### Search over biaxial strain in the (10-10) plane for a target density in K3NaCr2O8 (P-3m1)

The biaxial strain in the (10-10) plane is sought at which K3NaCr2O8 (P-3m1) has a density of 2.85 g/cm³ (tolerance 0.01 g/cm³). Runs are done with PBEsol in VASP 6.6.1. The available settings are limited to -2, -1, 0, +1 and +2 %, and no runs are possible in between.

Starting at −2 %, the result is 2.89 g/cm³.

The result so far is too high, and stretching a crystal usually lowers its density. On that basis the search continues with −1 %, which returns 2.85 g/cm³. This agrees with the target within tolerance, which ends the search.